At which pressure does the change in volume per atom of LaYAl2O6 (I-42m) come to −4.1 %, to within 0.3 %? We answer this question with SevenNet-0 calculations in SevenNet. Runs may be carried out at 4, 8, 12 and 16 GPa, and at no other settings.

A first calculation at 12 GPa gives a value of −5.7 %. The result lies below the target. To learn in which direction to move, we make a second run at 8 GPa and obtain −4.0 %. The result therefore meets the target within the tolerance. In total, two runs were needed.